Which of 13 films that contain palladium reaches a surface energy of 0.55 J/m², to within 0.07 J/m²? Candidates are calculated in turn with PET-OMat-S in UPET.

Earlier calculations give the mean nearest-neighbour distance of each candidate, listed in the table below.

| candidate | crystal structure | film | mean nearest-neighbour distance (Å) |
|---|---|---|---|
| Pd3Ir2(001) | Immm | 13.6 Å | 2.69 |
| MnCoPd2(110) | Pmmm | 6.7 Å | 2.61 |
| PdGe(001) | Pnma | 6.3 Å | 2.51 |
| PdIr4(100) | C2/m | 11.9 Å | 2.65 |
| PdPt5Si3(100) | C2 | 18.4 Å | 2.45 |
| ScPd3(111) | Cu3Au type | 6.8 Å | 2.78 |
| FeCoPd(100) | I4mm | 5.8 Å | 2.41 |
| Fe3Co3NiPd2(10-10) | P31m | 3.8 Å | 2.41 |
| PdPt3Bi8(0001) | R-3 | 7.8 Å | 2.83 |
| PdPtSi2(100) | Pmn2_1 | 3.6 Å | 2.44 |
| LiPd2Bi(110) | P4/mmm | 7.2 Å | 2.74 |
| Co6Pd(100) | C2/m | 7.8 Å | 2.38 |
| SrZnPdSi2(100) | I-4m2 | 8.5 Å | 2.59 |

Earlier results for films that contain palladium show that those with a larger mean nearest-neighbour distance mostly have a lower surface energy, and this guides the choice of candidates. The first candidate is FeCoPd(100), with a surface energy of 1.77 J/m². The value is too high, which points to a larger mean nearest-neighbour distance. The next candidate, Pd3Ir2(001) at 2.69 Å, gives 1.62 J/m². A value that is too high calls for a larger mean nearest-neighbour distance, so PdPt3Bi8(0001), whose mean nearest-neighbour distance is 2.83 Å, is calculated next, giving 0.60 J/m². The search therefore ends here, with this crystal as the one sought.